**Step by step: choosing the biaxial strain in the (0001) plane for a wanted band gap in Al2SeS (P-6m2)**

Suppose we need the band gap of Al2SeS (P-6m2) to be 1.042 eV, to within 0.008 eV. At which biaxial strain in the (0001) plane does that happen? Calculations with LDA in FLEUR can tell us. The structures used here were relaxed beforehand with a different method, PBE+D3(BJ). Keep in mind that runs can only be done at the following settings: 0, +0.8, +1.6 and +2.4 %.

As a first run, we take +2.4 %. This gives 0.937 eV. Because we started at an extreme setting and the result was too low, there is only one direction left to go. Next comes +1.6 %, which gives 0.987 eV. Next, we draw a straight line through the last two points. It meets the target near +0.72 %, so we run at +0.8 %, the closest setting, and get 1.040 eV. This result is close enough to the target of 1.042 eV, and the search stops here after three runs.